### Share of Se replaced by Te needed for a given mean nearest-neighbour distance in Ga3InSeS3 (P3m1)

For Ga3InSeS3 (P3m1), the share of Se replaced by Te is sought at which the mean nearest-neighbour distance comes to 2.4253 Å (within 0.0020 Å). The runs use MACE-MPA-0+D3(BJ) in MACE 0.3.16. Only the settings 0, 33.3, 66.7 and 100 % are available for runs.

First run: 100 %, giving 2.4727 Å. The value from the first run, taken at an end of the range, is too high. This leaves the settings on one side only, and 66.7 % comes next, giving 2.4464 Å. The last two runs give a linear estimate of about 40 %. At 33.3 %, the nearest available setting, the result is 2.4359 Å. The change was in the right direction but too small, so the next run is further on, at 0 %. It gives 2.4262 Å. The result is close enough to 2.4253 Å, and the search is complete after four runs.